### Change in volume per atom of ScInO3 (R3c) as a function of pressure

The aim was to find the pressure for which the change in volume per atom of ScInO3 (R3c) equals −3.1 % within 0.2 %. All runs used PBEsol in VASP. Calculations are available only at the following settings: 3, 6, 9 and 12 GPa.

At 9 GPa, the calculation gives −4.6 %.

The value falls short of the target. To establish the direction of change, a second calculation was performed at 6 GPa, yielding −3.2 %.

This lies within the tolerance of the target value, and the search therefore stops here.